The question is which of 15 crystals that contain boron has a maximum atomic spin moment of 1.902 μB, to within 0.060 μB. We answer it with PBE calculations in VASP 6.6.1, one candidate at a time. The calculations start from structures relaxed with PBEsol.

Earlier calculations report the density of states near the Fermi level of all candidates, and the table below summarises these values.

| candidate | DOS within 0.2 eV of the Fermi level (states/eV per atom) |
|---|---|
| NbMnB (Fmmm) | 0.76 |
| FeCoB2 (Pmn2_1) | 0.61 |
| CoPdB (Fmmm) | 0.85 |
| Al2FeB6 (C2/m) | 0.23 |
| MnB (Pnma) | 0.54 |
| Mn3BN3 (P4/mmm) | 0.64 |
| VMnB (Fmmm) | 0.91 |
| CoPtB (Fmmm) | 0.98 |
| MnAl2B6 (C2/m) | 0.27 |
| Fe3NiB2 (Fmm2) | 0.70 |
| MnCoB2 (I-4m2) | 0.60 |
| FeCoB2 (P2_1/m) | 0.65 |
| FeMoB2 (Pmc2_1) | 0.60 |
| CoNiB (Fmmm) | 0.80 |
| FeCoB2 (I-4m2) | 0.55 |

In earlier results for crystals that contain boron, the maximum atomic spin moment is mostly smaller where the density of states near the Fermi level is higher. This guides which candidate we examine next.

We start with CoPdB, whose maximum atomic spin moment comes out at 0.974 μB. The value falls short of the target, and we choose FeCoB2 (I-4m2), whose density of states near the Fermi level is lower at 0.55 states/eV per atom. It gives 1.499 μB. The last two results place the target at a density of states near the Fermi level of about 0.32 states/eV per atom on a straight line. Nearest among the remaining crystals is MnAl2B6 (0.27 states/eV per atom), which gave 2.110 μB. Being above the target, this points to a crystal with a higher density of states near the Fermi level, and MnB, at 0.54 states/eV per atom, yields 1.859 μB. This crystal is the one sought, and the search ends.